We want to find the pressure at which ZrRu3C (Pm-3m) has a volume per atom of 13.16 Å³, give or take 0.01 Å³. The runs use PBEsol in Quantum ESPRESSO. Only the following settings are available for runs: 0, 2, 4 and 6 GPa.

At 0 GPa, the first calculation comes out at 13.25 Å³. We know that pressure lowers the volume per atom. With the current value too high, the workflow steps to 2 GPa and obtains 13.16 Å³. Since the value is within the tolerance, the workflow stops at this point.